The aim here is to find the pressure for which RbGeIBr2 (P4/mmm) has a mean nearest-neighbour distance of 2.8860 Å, to within 0.0100 Å. Calculations were carried out with GPAW 26.7.0 at the r2SCAN level. Runs are available at 0, 2, 4 and 8 GPa and at no other settings.

At 2 GPa, the calculated value is 2.9456 Å. Given that pressure usually brings the atoms closer together, and that the value found so far is too high, the search continues at 8 GPa. The result there is 2.8149 Å.

The last two values, joined by a straight line, point to about 4.7 GPa. Since 4 GPa is the closest available setting, it was used next and gives 2.8929 Å. This lies within the tolerance, and the search ends here.